Problem: find the pressure for which the density of AlIn2AsP2 (P3m1) equals 4.312 g/cm³ within a tolerance of 0.006 g/cm³. Calculations use MACE-MPA-0 in MACE 0.3.16. Consider only 0, 0.5, 1 and 2 GPa, since runs at any other setting are not possible here.

We begin at 0 GPa and obtain 4.278 g/cm³. The value so far is too low. Since pressure raises the density, the next setting is 1 GPa. It gives 4.339 g/cm³. From the last two runs, a linear estimate gives 0.56 GPa. The run at the nearest setting, 0.5 GPa, yields 4.309 g/cm³. This meets the target: at 0.5 GPa the value is 4.309 g/cm³. The search took three runs.